On the share of S replaced by Se required for a given mean nearest-neighbour distance of PtS2 (single layer)

I searched for the share of S replaced by Se that gives PtS2 (single layer) a mean nearest-neighbour distance of 2.53 Å, accepting a deviation of 0.01 Å. All runs used PET-OMat-S with UPET. Please keep in mind that only 0, 25, 50, 75 and 100 % can be computed. Intermediate settings are not accessible.

At 50 %, the calculation gives 2.44 Å. The value is below the target. Since one point does not indicate the direction, I tried 0 % next, which gave 2.40 Å. That moved away from the target. Going in the opposite direction, to 75 %, gave 2.47 Å. Going further in the same direction, at 100 %, the result was 2.53 Å. This meets the target within the tolerance. The search is complete after four runs.